Goal: the biaxial strain in the (001) plane at which TiTa7C8 (Pmmm) has a volume per atom of 11.4 Å³, within 0.1 Å³. Calculations with PBE in GPAW. Choice of setting is restricted to -0.8, 0, +0.8 and +1.6 %.

The first setting, 0 %, gives 11.1 Å³. Because stretching a crystal usually gives it more volume and the current value is too low, +0.8 % is tried next. It gives 11.2 Å³. Moving further the same way, to +1.6 %: 11.4 Å³. This lies within tolerance. No further runs are needed.